The band gap across crystals that contain tellurium and the search for a target value

Which of 12 crystals that contain tellurium has a band gap of 0.819 eV, within 0.090 eV? The band gap is calculated for one candidate at a time with GLLB-SC in GPAW 26.7.0. Relaxation of the crystal structures had been carried out earlier, with PBEsol.

The mean atomic mass of each candidate is already known and is listed below.

| candidate | structure | mean atomic mass (u) |
|---|---|---|
| Zn2BeHgTe4 | C2 | 106.3 |
| SnPb3Te2Se2 | C2/m | 144.2 |
| Zn3Cd2HgTe6 | P3m1 | 115.6 |
| ZnCdHgTe3 | Imm2 | 126.9 |
| BeTe | wurtzite | 68.3 |
| Zn3CdTe2S2 | Amm2 | 78.5 |
| ZnCdSiTe4 | Ama2 | 102.3 |
| Zn2Cd2TeSe2S | P3m1 | 84.1 |
| SnPbTe2 | R-3m | 145.3 |
| MgZnTe2 | P6_3mc | 86.2 |
| MgZnCd2TeS3 | P1 | 67.3 |
| Zn3Te2S | I-4m2 | 80.6 |

The choice of the next candidate follows a tendency seen in earlier results for crystals that contain tellurium, where a higher mean atomic mass mostly goes with a smaller band gap.

Starting with ZnCdSiTe4, we obtain a band gap of 2.322 eV.

This is too high, so a crystal with a higher mean atomic mass comes next: SnPbTe2, whose mean atomic mass is 145.3 u. It gives 0.651 eV.

A straight line through the last two results puts the target at a mean atomic mass of about 141.0 u. Of the crystals left, SnPb3Te2Se2 comes nearest, with 144.2 u, and gives 0.621 eV.

The calculation for SnPb3Te2Se2 does not follow the rule of thumb, since the result moves away from the target. Other factors besides the mean atomic mass matter, so we continue. Since the result is too low, the next candidate should have a lower mean atomic mass. We choose ZnCdHgTe3, with 126.9 u, and obtain 0.779 eV.

This crystal is therefore the one that was sought, and the search ends after four runs.